Locating the biaxial strain in the (0001) plane that yields a desired in-plane stress for LiOsO3 (R-3c)

This section locates the biaxial strain in the (0001) plane at which the calculated in-plane stress of LiOsO3 (R-3c) equals 1.89 GPa, within 0.40 GPa. All runs use PET-OMAD-S in UPET 0.3.1. Runs can be carried out only at -1.5, -0.75, +0.75 and +1.5 %, with no intermediate settings.

The search begins at +1.5 %, with a result of 3.99 GPa. The value obtained so far is too high. It is known that more stretching needs more tensile stress, so the search moves to -0.75 % and obtains -2.12 GPa.

A straight line through the last two runs reaches the target at about +0.73 %. The nearest available setting, +0.75 %, gives 2.01 GPa. The search is complete after three runs, since this value matches the target within the tolerance.